Our aim was to find a candidate among 10 crystals of space group I4mm with a mean nearest-neighbour distance within 0.02 Å of 2.02 Å. The calculations were done one crystal at a time in SevenNet with SevenNet-0. The known mean atomic mass values of the candidates are these:

```
candidate,mean atomic mass (u)
BaTi2PbO6,54
Sr3ZrIrO7,55
HfRuPb2O6,79
Zr2HfCN2,67
ScAlGaN3,31
RuWO5,52
TaSbS5,66
InBiSeO2,87
Ba2Pd4BiAs3,113
Al6Co2Pt2RhRu,73
```

Our choice was guided by earlier results for crystals of space group I4mm, where those with a higher mean atomic mass mostly also have a larger mean nearest-neighbour distance.

We started with Zr2HfCN2, which gives 2.29 Å. The result is too high. RuWO5, with a mean atomic mass of 52 u, is a candidate with a lower mean atomic mass, and it gives 1.87 Å. Drawing a straight line through the two latest results, we expect the target near a mean atomic mass of 57 u. The closest remaining candidate is Sr3ZrIrO7 at 55 u, which gives 2.17 Å. Since this is too high, the next candidate should have a lower mean atomic mass. We chose BaTi2PbO6 (54 u) and got 2.02 Å. So this is the crystal we were looking for.